## Target net spin moment per atom in crystals that contain iron: candidate search

The question is which of 10 crystals that contain iron reaches a net spin moment per atom of 1.0 μB within 0.1 μB. Calculations with WC in FLEUR address one candidate at a time. All crystal structures come from a prior relaxation with PBEsol.

The density of states near the Fermi level of each candidate is known from earlier calculations:

```
candidate            DOS within 0.2 eV of the Fermi level (states/eV per atom)
Fe4CoNi2Pt (P4/mmm)                                                       0.94
Fe3Ni2 (C2/m)                                                             1.13
FeCo3 (R-3m)                                                              1.14
Sc3FeC4 (Immm)                                                            0.37
MnFeNiPd (Pmm2)                                                           0.87
FeSn (P6/mmm)                                                             0.91
Fe2Pd (P6_3/mmc)                                                          1.16
CrFe3 (R-3m)                                                              1.13
HfFe2PbO6 (R32)                                                           0.45
FeCo3 (C2/m)                                                              0.96
```

Earlier results for crystals that contain iron show that those with a higher density of states near the Fermi level mostly have a larger net spin moment per atom. This guides the choice of candidates.

Fe2Pd is calculated first: 2.0 μB.

Too high. Next is HfFe2PbO6, with the lower density of states near the Fermi level of 0.45 states/eV per atom, giving 0.6 μB.

Below target. MnFeNiPd, whose density of states near the Fermi level is higher at 0.87 states/eV per atom, gives 1.8 μB.

The search ended without a match. The results so far and the search rule place the wanted density of states near the Fermi level between 0.45 states/eV per atom and 0.87 states/eV per atom. No untried candidate falls in that range. The closest result was for HfFe2PbO6, at 0.6 μB.